**Finding the pressure that gives KH (rock salt) a wanted Debye temperature**

At which pressure does the Debye temperature of KH (rock salt) reach 355.71 K, within 2.00 K? This is answered with PBEsol calculations in Quantum ESPRESSO. Possible runs are restricted to the settings 0, 1.5, 3 and 6 GPa.

We start at 0 GPa and obtain 321.18 K.

Next run: 1.5 GPa, which gives 338.28 K. It was chosen because the first run used a setting at one end of the range and gave too low a value, so all remaining candidates lie on one side.

From the last two results, a straight line meets the target at roughly 3.0 GPa. The run at 3 GPa, the closest available, gives 347.58 K.

The direction was right but the step too small. A run at 6 GPa gives 355.85 K.

Since this lies within the tolerance, the setting is accepted and the search ends.

Exactly 355.71 K would correspond to about 5.95 GPa, interpolated between the runs.